We seek the pressure at which Y2TaNbO8 (Immm) has a lattice parameter c of 6.876 Å, to within 0.020 Å. The answer comes from PET-OMat-S calculations run in UPET 0.3.1. Calculations are available only at 0, 5, 10 and 20 GPa.

The search begins at 0 GPa, which yields 7.206 Å. The value so far is too high. It is known that pressure usually shortens the lattice parameters. The next run therefore uses 5 GPa, which gives 7.103 Å. Drawing a straight line through the two latest points places the target near 16.0 GPa. The run is made at 20 GPa, the nearest available setting, and gives 6.878 Å. This meets the target of 6.876 Å within the tolerance. Three runs were needed in total.

The following table summarizes every run in chronological order.

```
pressure (GPa)  c (Å)
0               7.206
5               7.103
20              6.878
```